Our question: at what share of Sb replaced by Bi does the lattice parameter c of Ge2Sb2Te5 (Cm) reach 9.7970 Å, within 0.0060 Å? We answer it with PBE calculations in CP2K 2026.2. Our choice is limited to 0, 25, 50, 75 and 100 %. Any other setting is outside what we can compute.

The first run is at 50 %. It gives 9.8416 Å.

We are too high, and one point says nothing about the slope. Next we run at 25 %, and get 9.8005 Å. This is close enough to the target of 9.7970 Å. We stop here.